# Finding the biaxial strain in the (0001) plane at which AlIn3O6 (R3) attains a chosen band gap

The aim here is to find at which biaxial strain in the (0001) plane the band gap of AlIn3O6 (R3) comes to 1.555 eV, within 0.010 eV. I answer this with PBEsol calculations in GPAW. Calculations can be carried out only at the following settings: -1.6, -0.8, 0, +0.8 and +1.6 %.

I began at 0 % and obtained 1.729 eV. The result is too high, but one point cannot show the direction of change, so I added a run at -1.6 %. This gave 1.854 eV. A straight line through the last two runs reaches the target at about +2.23 %. The nearest available setting is +1.6 %, which gave 1.557 eV. This lies within the tolerance around the target of 1.555 eV, so I ended the search after three runs.

Below, each of the runs described above appears in the order in which I performed it.

```
strain (%)  band gap (eV)
0                   1.729
-1.6                1.854
1.6                 1.557
```